This page records a search for the biaxial strain in the (010) plane that brings the band gap of Nb2B2SO7 (Cm) to 1.14 eV (tolerance 0.01 eV), using PBEsol in Quantum ESPRESSO. Runs are possible at -3, -2, -1 and 0 % and at no other settings.

I began with 0 % and got 1.07 eV.

The next run uses -2 % and gives 1.14 eV. I chose it because the first run, made at the extreme setting, gave a result that was too low, so only settings on one side were left. That is close enough to 1.14 eV, so I ended the search here.